# InN (wurtzite): pressure required for a given elastic constant C33

The question was at which pressure the elastic constant C33 of InN (wurtzite) would be 233.16 GPa, with a tolerance of 1.00 GPa. It was answered by runs with PBEsol in VASP. The runs were restricted to the following settings: 0, 1.5, 3 and 6 GPa.

A first calculation at 0 GPa yielded 222.06 GPa. The first run, at an extreme setting, had fallen short of the target. With only one direction open, 3 GPa came next. Its result was 233.86 GPa. With this value inside the tolerance, the search was complete after two runs. Interpolated between the runs, 233.16 GPa itself would have been obtained at about 2.82 GPa.